## Tuning the refractive index at 193 nm of MgP4 (P2_1/c) through the share of P replaced by As

We searched for the share of P replaced by As that gave MgP4 (P2_1/c) a refractive index at 193 nm of 1.63, within 0.05. The calculations used r2SCAN (shifted to the r2SCANh gap) in VASP. We could run the calculations at 0, 12.5, 50, 75 and 100 % and at no other settings.

We started at 50 %. The result was 2.23. This was too high. With one run only, the direction was unknown. A run at 75 % gave 1.92. The linear estimate from the last two runs was about 98 %. The nearest setting we could use was 100 %. There the value was 1.66. That met the tolerance. The search was over after three runs.